**Searching crystals of space group Cmmm for one with the wanted maximum zone-centre phonon frequency without LO shift**

The question was which of 15 crystals of space group Cmmm has a maximum zone-centre phonon frequency without LO shift of 894 cm⁻¹, to within 30 cm⁻¹. I calculated the maximum zone-centre phonon frequency without LO shift for one candidate at a time with PBEsol in VASP. The candidates' volumes per atom, from calculations done earlier, are set out in this table:

```
candidate  volume per atom (Å³)
TlPI4                      38.5
Si2SnPbO8                  10.4
Zr3HfN4                    11.7
Ti3SiO8                     9.7
TlSbI4                     44.4
Si3SnO8                     8.9
ZrTi2GeO8                  10.7
MgBeC4                     11.0
WMoSi4                     13.3
TaAsO4                     12.0
ZnCoF4                     11.5
TlAsI4                     40.5
Ir3RuO8                    10.5
VBO4                        8.1
Si3CO8                      7.5
```

I chose candidates with one trend in mind: in earlier results for crystals of space group Cmmm, those with a larger volume per atom tend to have a lower maximum zone-centre phonon frequency without LO shift.

The first candidate was Ti3SiO8, with a maximum zone-centre phonon frequency without LO shift of 820 cm⁻¹. With the result too low, I turned to Si3CO8, which has a smaller volume per atom (7.5 Å³), and obtained 954 cm⁻¹. Since the result is above the target, I picked Si3SnO8, whose volume per atom is larger, at 8.9 Å³. It came out at 893 cm⁻¹. So this is the crystal in question, and the search ended after three runs.